This search targets a minimum direct gap of 3.771 eV, within 0.010 eV, for Si3GeO8 (C2/m). The variable is the pressure, and PBE+D3(BJ) calculations in GPAW supply each value. A prior relaxation with PBEsol supplies the crystal structures for these calculations. We restrict the runs to 0, 2, 4 and 6 GPa, and no intermediate settings are computed.

We begin at 0 GPa and obtain 3.683 eV. With the first run at the edge of the range and its value too low, every remaining candidate lies on one side. The search turns to 4 GPa and obtains 3.869 eV. From the last two runs, a linear estimate gives about 1.9 GPa. The nearest setting we can use is 2 GPa, which yields 3.777 eV. The value now falls within the tolerance, which ends the search after three runs.